### Search for the biaxial strain in the (111) plane at which SiC (zinc blende) reaches a target strain normal to the plane

The target is a strain normal to the plane of -0.235 % for SiC (zinc blende), with an accepted deviation of 0.040 %. The required biaxial strain in the (111) plane is found from a series of PBEsol calculations in VASP. Only the settings -2, -1, +1 and +2 % are available for runs.

The search is started at -2 %, where 0.447 % is found. The value obtained so far is too high. Since a crystal that is stretched in a plane usually gets thinner across it, the next run is made with +1 %, which gives -0.210 %. This result is accepted as within the tolerance, and the search is concluded.